# Tuning the minimum direct gap of Si2GeO6 (C222) through the strain along [001] under uniaxial stress

To find the strain along [001] under uniaxial stress at which Si2GeO6 (C222) attains a minimum direct gap of 4.64 eV, within 0.01 eV, we performed a series of PBEsol calculations with GPAW 26.7.0. Since runs are possible only at 0, +1, +2 and +3 %, the answer is restricted to these values.

The first calculation, at +2 %, gives 4.59 eV. With the value below the target and only one run available, we probed the dependence with a calculation at +1 %, which gives 4.64 eV. The result is thus within the tolerance, and the search concluded after two runs in total.